This section follows a search for the biaxial strain in the (001) plane that brings the volume per atom of MgCd2SnO4 (Pmm2) to 16.734 Å³, with a tolerance of 0.001 Å³, based on PBE runs in SIESTA. Runs are available at -1.6, -0.8, 0, +0.8 and +1.6 % and at no other settings, which means the setting in question can only be one of these.

The first run, at 0 %, gives 16.727 Å³.

It is known that stretching a crystal usually gives it more volume. With the current value too low, this pointed the search toward +1.6 %, and the run there gave 16.738 Å³.

Drawing a straight line through the two most recent points puts the target at roughly +1.02 %, and the run at +0.8 %, the nearest available setting, yields 16.735 Å³.

The result is within the tolerance of the target, which concludes the search.